**Crystals of three elements with a prescribed Young's modulus**

Problem: which of 13 crystals of three elements has a Young's modulus of 168 GPa, within 9 GPa? The Young's modulus is calculated with PET-OMAD-S in UPET, one candidate at a time. The following table lists the mean nearest-neighbour distance of each candidate, known from earlier calculations.

| candidate | structure | mean nearest-neighbour distance (Å) |
|---|---|---|
| Rb3Lu2P3 | R-3m | 2.910 |
| LaIn3Si2 | P6/mmm | 2.941 |
| NaMo3O9 | P6/mmm | 1.966 |
| Na4ICl3 | Pm-3m | 2.935 |
| Al3BP4 | P-43m | 2.158 |
| Cd4SeS3 | P-43m | 2.541 |
| Cu4I3Br | P-43m | 2.501 |
| NbWSi4 | Cmmm | 2.641 |
| InTlTe2 | I4/mcm | 3.008 |
| TiMoN | P2_1/c | 2.021 |
| Al2SbAs | Cm | 2.516 |
| MgAlSi | P4/nmm | 2.642 |
| Ca4P2O | I4/mmm | 2.504 |

For crystals of three elements, earlier results indicate that the Young's modulus is mostly lower where the mean nearest-neighbour distance is larger. The choice of candidates follows this trend.

1. Cd4SeS3 is calculated first and gives 43 GPa.
2. Too low. Next is a crystal with a smaller mean nearest-neighbour distance, namely Al3BP4 (2.158 Å), which gives 131 GPa.
3. A straight line through the last two results puts the target at a mean nearest-neighbour distance of about 1.997 Å. Of the remaining candidates, TiMoN comes nearest (2.021 Å). It gives 238 GPa.

The search ends without a match. From the results so far and the rule that guided the search, the wanted crystal should have a mean nearest-neighbour distance between 2.021 Å and 2.158 Å, but none of the untried candidates falls in that interval. The closest result was that of Al3BP4, at 131 GPa.